Sought is the pressure at which Al2HgTe4 (I-4) has a volume per atom of 30.557 Å³, within 0.100 Å³. Calculations with PBEsol in GPAW are used. The settings available for runs are limited to 0, 1, 2 and 4 GPa.

At 0 GPa, a value of 31.566 Å³ is obtained.

It is known that pressure lowers the volume per atom. With the current value too high, 1 GPa was therefore chosen next, and 30.627 Å³ was obtained.

This result lies within the tolerance of the target value, so no further runs were made.